The search looks for the biaxial strain in the (0001) plane that brings the mean nearest-neighbour distance of TaN (NiAs type) to 2.233 Å within 0.002 Å, using PET-OMat-S calculations in UPET 0.3.1. The available settings are -4.5, -3, -1.5 and 0 %. Runs at other settings are not possible.

The search starts at -4.5 % with a result of 2.211 Å.

With the value too low, the search moves toward -1.5 % because stretching a crystal usually moves its atoms apart. That run gives 2.232 Å. With this result inside the tolerance, the search for 2.233 Å is complete.